**Search for the biaxial strain in the (001) plane that gives MgZn2HgSe4 (Pmm2) the wanted in-plane stress**

Here the question is at what biaxial strain in the (001) plane the in-plane stress of MgZn2HgSe4 (Pmm2) comes to -0.215 GPa within 0.050 GPa, and it is answered by MACE-MPA-0 calculations run in MACE 0.3.16. At -1, -0.5, +0.5 and +1 %, and at no other setting, runs could be performed.

At +1 %, the initial value is 0.480 GPa.

Because more stretching needs more tensile stress, a result that is too high points to +0.5 % as the next setting. That run gives 0.244 GPa.

A linear estimate from the last two points puts the target near -0.47 %, so the next run is at -0.5 %, the closest available setting. It yields -0.250 GPa.

That is close enough to -0.215 GPa, and the search concludes after three runs.

Listed in the following table, in the order in which they were carried out, are all runs described above.

```
strain (%),in-plane stress (GPa)
1,0.480
0.5,0.244
-0.5,-0.250
```